The biaxial strain in the (0001) plane at which ScInO3 (R32) reaches a set density

The density of ScInO3 (R32) depends on the biaxial strain in the (0001) plane. The aim is a value of 5.60 g/cm³, within 0.01 g/cm³. The runs use PBEsol in Quantum ESPRESSO. Calculations are available only at 0, +1, +2 and +3 %.

The search starts at +2 %. The result is 5.58 g/cm³. A result that is too low calls for a change of setting. The change is chosen because stretching a crystal usually lowers its density. 0 % is taken next. It yields 5.69 g/cm³.

The runs at 0 % and +2 % lie on either side of the target. A run at +1 % follows. Its result is 5.64 g/cm³. +1 % and +2 % are neighbouring settings. The target of 5.60 g/cm³ lies between their results. Neither result is within the tolerance. The closer one is +2 %, with 5.58 g/cm³. A straight line between the two results reaches the target at about +1.7 %.